### Tuning the band gap of GaInO3 (R3c) by biaxial strain in the (11-20) plane

The question is which biaxial strain in the (11-20) plane gives GaInO3 (R3c) a band gap of 1.577 eV, allowing a deviation of 0.010 eV. I answer it with CP2K, at the LDA level. For this question I am restricted to runs at -1.6, -0.8, 0, +0.8 and +1.6 %.

The run at 0 % comes first and gives 1.724 eV.

Too high. To find the direction I need a second point, and at -1.6 % I obtain 1.826 eV.

From the last two runs, a straight line points to about +2.31 %. At +1.6 %, the nearest available setting, the result is 1.583 eV.

That meets the target: at +1.6 % the value is 1.583 eV, after three runs in all.